**Which biaxial strain in the (001) plane gives YIn4N5 (I4/m) the wanted minimum direct gap**

For YIn4N5 (I4/m), the biaxial strain in the (001) plane is sought that brings the minimum direct gap to 0.74 eV, within 0.02 eV, using PBEsol calculations in VASP 6.6.1. Only the settings -1.5, -0.75, 0, +0.75 and +1.5 % can be computed.

A first calculation at 0 % returns 0.84 eV. The value lies above the target. With one point the direction is unknown, so a second run follows at +0.75 %, giving 0.73 eV. The value falls within the tolerance, and no further runs are needed. Interpolating between the runs places exactly 0.74 eV at about +0.682 %.